**Which of the crystals of space group R3 has the wanted minimum optical phonon frequency**

The task is to find, among 16 crystals of space group R3, a crystal whose minimum optical phonon frequency is 33.64 cm⁻¹ to within 2.00 cm⁻¹. The minimum optical phonon frequency is computed with CHGNet 0.3.0 in the chgnet package, one crystal after another. The bulk modulus of every candidate is already known from previous calculations. The values are collected here:

| candidate | bulk modulus (GPa) |
|---|---|
| La2TiBiO6 | 78 |
| Cr3NiO6 | 137 |
| ScFe2BiO6 | 105 |
| InFe2BiO6 | 96 |
| Ti2CdNiO6 | 129 |
| WSi3Pb3O12 | 44 |
| TiAl2BiO6 | 106 |
| LaFe2BiO6 | 90 |
| InNi2PO6 | 177 |
| Ti2FeRuO6 | 142 |
| VIr3O6 | 183 |
| Mn2InBiO6 | 96 |
| LaScAlBiO6 | 136 |
| Sc2TiBiO6 | 125 |
| Fe2RuBiO6 | 97 |
| ZrFe2PbO6 | 109 |

For crystals of space group R3, earlier results suggest a simple rule: a higher bulk modulus usually means a higher minimum optical phonon frequency. We let this rule steer the search.

We start with Sc2TiBiO6 and obtain 92.77 cm⁻¹. The value exceeds the target. Next is WSi3Pb3O12, with a lower bulk modulus, namely 44 GPa. The calculation gives 34.48 cm⁻¹. The search ends here, since this is the crystal we wanted.